Let us find the biaxial strain in the (001) plane at which Ti2SiGeO8 (Imm2) reaches a band gap of 2.917 eV, to within 0.003 eV. We try settings one at a time, calculating each with VASP at the mBJ level. The atomic positions and cell shapes were taken from a relaxation with r2SCAN. The available settings are limited to -3, -2, -1 and 0 %.

As a starting point we take −1 %, which gives 2.922 eV. Since the result is too high and one point says nothing about the trend, we also try −3 %. This gives 2.999 eV. The last step went the wrong way, so we try 0 %, on the other side. This gives 2.909 eV. Here the search runs out of settings. Between the neighbours −1 % and 0 % the result passes through 2.917 eV, but neither lands within the tolerance. We report −1 % as the closest, with 2.922 eV, and note that a straight line between the two results meets the target at about −0.6 %.

The runs described above are summarised below, from first to last.

| strain (%) | band gap (eV) |
|---|---|
| −1 | 2.922 |
| −3 | 2.999 |
| 0 | 2.909 |